Among 11 sheets that contain zirconium, one with an ionisation energy of 8.989 eV is wanted, to within 0.100 eV. The ionisation energy is obtained for each candidate in turn with HSE06, using VASP. Each structure had first been relaxed with LDA. Previous calculations give the band gap for each of the candidates. These values are set out in the table that follows.

<table>
<tr><th>candidate</th><th>band gap (eV)</th></tr>
<tr><td>Zr2PtSnS8</td><td>1.8</td></tr>
<tr><td>ZrSe2</td><td>1.0</td></tr>
<tr><td>Zr2PtSe6</td><td>1.2</td></tr>
<tr><td>ZrHfSeS3</td><td>1.4</td></tr>
<tr><td>ZrS2</td><td>1.9</td></tr>
<tr><td>Zr2PtSnSe8</td><td>0.9</td></tr>
<tr><td>ZrO2</td><td>6.4</td></tr>
<tr><td>ZrSnSe2S2</td><td>0.0</td></tr>
<tr><td>Zr2HfSe6</td><td>1.0</td></tr>
<tr><td>ZrPtSe4</td><td>0.6</td></tr>
<tr><td>ZrSnO4</td><td>4.4</td></tr>
</table>

Among sheets that contain zirconium, a larger band gap has mostly gone with a higher ionisation energy in earlier results, and the choice of candidates is guided by this.

The search starts with Zr2PtSnSe8, which gives 5.876 eV.

Since the result falls short of the target, ZrO2 is chosen next for its larger band gap of 6.4 eV. Its value is 8.928 eV.

The crystal sought has therefore been found, after two runs.